## Finding the biaxial strain in the (100) plane that sets the in-plane stress of Si4Ge (Cm)

For Si4Ge (Cm), the biaxial strain in the (100) plane is changed until the in-plane stress is 1.792 GPa, within 0.200 GPa. All runs are done with PET-OMat-S in UPET. Only the values -1, -0.5, +0.5 and +1 % can be sampled in the calculations.

A first run at +0.5 % yields 0.891 GPa.

The last value was too low. It is known that more stretching needs more tensile stress. This points to +1 % as the next setting. The run gave 1.774 GPa.

This value is close enough to the target. The search is complete after two runs.